Screening crystals of space group I-4 by formation energy

This search goes through 9 crystals of space group I-4 to find one whose formation energy is -0.1953 eV/atom, within 0.0200 eV/atom. Candidates are run one at a time with PBEsol in the unnamed plane-wave code.

The following table gives the volume per atom for each candidate, as obtained in earlier calculations.

| candidate | volume per atom (Å³) |
|---|---|
| MgAg2GeSe4 | 25.2 |
| AlAg2BS4 | 18.1 |
| In5As4P | 27.6 |
| Al4SeC2S | 15.8 |
| Ce2NbVO8 | 12.8 |
| Al4GaAs5 | 22.8 |
| GaAg2BTe4 | 26.6 |
| AlGaAg2S4 | 20.8 |
| Tl2CuAgS4 | 23.3 |

For crystals of space group I-4, earlier results suggest that the formation energy is mostly higher when the volume per atom is larger. The choice of candidates follows this trend. The search begins with AlAg2BS4, whose formation energy is -0.5300 eV/atom. The result is below the target. We move to a crystal with a larger volume per atom, AlGaAg2S4 at 20.8 Å³, and obtain -0.6485 eV/atom. Here the rule of thumb fails: the result for AlGaAg2S4 lies further from the target. The volume per atom is only part of the picture, and the search continues. Since the value is too low, we pick Tl2CuAgS4, whose volume per atom is larger at 23.3 Å³. The calculation gives -0.2092 eV/atom. This is the crystal the search was looking for.